The aim here is to identify, among 9 crystals of space group R-3m that contain palladium, a crystal whose density equals 10.5 g/cm³ within 0.2 g/cm³. Candidates are calculated one after another with PBEsol in the unnamed code. For each candidate, the mean atomic mass is already available and is listed below.

```
candidate  mean atomic mass (u)
CuPdSi4                   47.05
MgPd4O8                   44.46
CaPd4O8                   45.67
BaPd4O8                   53.15
SrPd4O8                   49.33
CuPdO2                    50.49
PdRhO2                    60.33
CoNi6Pd                   64.69
InPd                     110.62
```

Previous results for crystals of space group R-3m that contain palladium indicate that the density is mostly higher where the mean atomic mass is higher. This relation informs the selection. The first candidate is BaPd4O8, for which the density comes out as 5.6 g/cm³. This result is too low, so a crystal with a higher mean atomic mass is taken next: InPd, with a mean atomic mass of 110.62 u. It gives 10.4 g/cm³. This crystal is therefore the one sought, and the search ends.